## Strain along [001] under uniaxial stress and the elastic constant C44 of B2PN (P-4m2)

At which strain along [001] under uniaxial stress does the elastic constant C44 of B2PN (P-4m2) come to 243 GPa, within a tolerance of 1 GPa? This is established through calculations with PBEsol using Quantum ESPRESSO. For this purpose, computations are limited to the values -1, -0.5, 0, +0.5 and +1 %.

The search begins at 0 %, where the result is 248 GPa.

The result lies above the target. Since one run alone does not show which way to go, a further calculation follows at +1 %. It yields 243 GPa.

The target is thereby reached within the tolerance, and the search closes after two runs.